For Te (P3_121), the pressure is varied until the calculated lattice parameter c equals 5.8752 Å within 0.0040 Å. All runs use HSE06 in VASP. Calculations are available only at the settings 0, 0.5, 1, 1.5 and 2 GPa.

The initial run is made at 0 GPa and gives 5.8089 Å.

The result of the first run, made at an end of the range, is too low. Only settings on one side are left, and 1 GPa comes next, giving 5.8619 Å.

The last run came closer but fell short, so the setting is moved further, to 1.5 GPa. This gives 5.8760 Å.

That result is within the tolerance, and the search is complete after three runs.

Between the runs, an interpolated estimate gives about 1.472 GPa as the setting for exactly 5.8752 Å.